CaZnTeSe (R3m): setting the density by adjusting the pressure

The question was at which pressure the density of CaZnTeSe (R3m) reaches 5.670 g/cm³, to within 0.050 g/cm³. I've tried to answer it with PBEsol calculations in VASP 6.6.1. We can run at 0, 1.5, 3 and 6 GPa, but not at anything in between or beyond those.

To begin with I did a run at 0 GPa and got 5.299 g/cm³. So far the value had come out too low. As pressure raises the density, the sensible next step was 3 GPa, and that run gave 5.575 g/cm³. Since the value moved towards the target without reaching it, I carried on in the same direction to 6 GPa, which gave 5.809 g/cm³. None of the available settings gets within the tolerance. The target of 5.670 g/cm³ sits between the results for 3 GPa and 6 GPa, adjacent settings, and the better of them is 3 GPa with 5.575 g/cm³. A linear interpolation suggests the target would be reached at about 4.2 GPa.

For reference, here are all the runs described above, in the order I did them.

```
pressure (GPa),density (g/cm³)
0,5.299
3,5.575
6,5.809
```